Problem: find one of 14 crystals that contain antimony with a Young's modulus of 74.39 GPa, allowing 1.00 GPa. Calculations use PET-OMAD-S in UPET, one candidate at a time. Values of mean nearest-neighbour distance for the candidates, known from earlier calculations, are given in the table.

```json
[
  {"candidate": "Ga3InSb2As2", "structure": "Pm", "mean nearest-neighbour distance (Å)": 2.53},
  {"candidate": "BiSb", "structure": "rock salt", "mean nearest-neighbour distance (Å)": 3.15},
  {"candidate": "Al3Sb2As", "structure": "Imm2", "mean nearest-neighbour distance (Å)": 2.53},
  {"candidate": "Ca2Mg3CdSb4", "structure": "Cm", "mean nearest-neighbour distance (Å)": 2.91},
  {"candidate": "KZnSb", "structure": "P6_3/mmc", "mean nearest-neighbour distance (Å)": 2.96},
  {"candidate": "Al3Ga6In2SbP12", "structure": "C2", "mean nearest-neighbour distance (Å)": 2.38},
  {"candidate": "Al6GaBSb8", "structure": "P-42m", "mean nearest-neighbour distance (Å)": 2.55},
  {"candidate": "Lu4Sb2AsP", "structure": "P2/m", "mean nearest-neighbour distance (Å)": 2.82},
  {"candidate": "GaSb", "structure": "wurtzite", "mean nearest-neighbour distance (Å)": 2.64},
  {"candidate": "Li9BiSb2", "structure": "Immm", "mean nearest-neighbour distance (Å)": 2.82},
  {"candidate": "Sc4SbAs3", "structure": "Pm-3m", "mean nearest-neighbour distance (Å)": 2.76},
  {"candidate": "Mg3Sb2", "structure": "P-3m1", "mean nearest-neighbour distance (Å)": 2.87},
  {"candidate": "Ga7Sb4As3", "structure": "R3m", "mean nearest-neighbour distance (Å)": 2.52},
  {"candidate": "Al3Ga2BSb6", "structure": "P3m1", "mean nearest-neighbour distance (Å)": 2.56}
]
```

Among crystals that contain antimony, a larger mean nearest-neighbour distance mostly goes with a lower Young's modulus, according to earlier results. The search uses this rule. A first calculation, for Ga7Sb4As3, yields a Young's modulus of 76.90 GPa. The value exceeds the target, so the choice moves to a larger mean nearest-neighbour distance. Al6GaBSb8 (2.55 Å) gives 74.20 GPa. The result meets the target of 74.39 GPa, so this is the crystal that was looked for.